This search looks for the share of S replaced by As that gives TaInSe2S2 (P2_1/c) a lattice parameter b of 6.386 Å, with a tolerance of 0.004 Å. All runs use PET-OMAD-S in UPET 0.3.1. Runs are available only at 0, 6.25, 12.5 and 25 %.

The search starts at 6.25 %, which gives 6.369 Å.

With the result too low and only one run so far, a second is made at 0 %: 6.356 Å.

A linear estimate points to roughly 14.4 %, so the next run is at the nearest setting, 12.5 %. It gives 6.384 Å.

This meets the target of 6.386 Å within the tolerance, and the search stops after three runs.